HgS (zinc blende): finding the share of S replaced by Se that gives a chosen density

The question is which share of S replaced by Se gives HgS (zinc blende) a density of 8.02 g/cm³, to within 0.02 g/cm³. I answered it with PBEsol calculations in Quantum ESPRESSO. Runs are only available at 0, 25, 50, 75 and 100 %.

I started at 50 % and got 7.84 g/cm³.

That falls short, and the direction isn't clear from one run. At 75 % I get 7.94 g/cm³.

Drawing a straight line through the last two results gives about 95 %. At 100 %, the closest setting, the result is 8.03 g/cm³.

That is within the tolerance, so the search stops here.

The runs described above, in order:

\begin{tabular}{lr}
\hline
share replaced (\%) & density (g/cm³) \\
\hline
50 & 7.84 \\
75 & 7.94 \\
100 & 8.03 \\
\hline
\end{tabular}